For ScAlN2 (R3m), the pressure giving a mean nearest-neighbour distance of 1.9529 Å, within 0.0030 Å, is located through PET-OMat-S calculations in UPET 0.3.1. Runs are possible only at 0, 4, 8 and 16 GPa.

Run 1 is at 0 GPa: 1.9604 Å. The value is too high. Since pressure usually brings the atoms closer together, the next run uses 8 GPa, which gives 1.9310 Å. The runs at 0 GPa and 8 GPa bracket the target. At 4 GPa, between them, the result is 1.9449 Å. Look at 0 GPa and 4 GPa. No other setting lies between them. The target of 1.9529 Å falls between their results. But both results miss the tolerance. So the search ends with 0 GPa as the closest, at 1.9604 Å. Drawing a straight line between the two results gives about 1.9 GPa.

All runs are collected in the following table in the order of execution.

| pressure (GPa) | mean nearest-neighbour distance (Å) |
|---|---|
| 0 | 1.9604 |
| 8 | 1.9310 |
| 4 | 1.9449 |